We want the biaxial strain in the (0001) plane at which the effective hole mass of WSeS (P3m1) reaches 0.741 mₑ, within 0.007 mₑ, and we find it with PBE+D3(BJ) calculations in GPAW 26.7.0. Here the calculations cover 0, +0.8, +1.6 and +2.4 % and no other settings.

The first run, at 0 %, gives 0.832 mₑ. Starting at an end of the range, we get a value that is too high. That leaves one direction to search in. +0.8 % comes next and gives 0.780 mₑ. A straight line through the last two runs hits the target at about +1.40 %. The nearest setting we can use is +1.6 %, and it gives 0.737 mₑ. We now hit 0.741 mₑ within the tolerance, which finishes the search after three runs.

This table collects the runs described above, in the order we did them.

```
strain (%)  hole mass (mₑ)
0                    0.832
0.8                  0.780
1.6                  0.737
```